**The pressure that gives WPCl (P-6m2) a chosen density**

The task is to find a pressure for WPCl (P-6m2). At that pressure, the density should be 8.57 g/cm³, within 0.01 g/cm³. Calculations with LDA in SIESTA answer this. The settings at which a calculation may be performed are restricted to 0, 0.5, 1 and 2 GPa.

The first result is 8.45 g/cm³. It comes from the run at 0 GPa. So far the result was too low. It is known that pressure raises the density. That pointed to 0.5 GPa as the next setting. The run gave 8.52 g/cm³. The last two runs give a straight line. That line hits the target at roughly 0.86 GPa. So the next run is at 1 GPa. It yields 8.57 g/cm³. The target is 8.57 g/cm³, and this is within the tolerance. We stop here.

The table shows each run in turn. The first row is the first run made.

| pressure (GPa) | density (g/cm³) |
|---|---|
| 0 | 8.45 |
| 0.5 | 8.52 |
| 1 | 8.57 |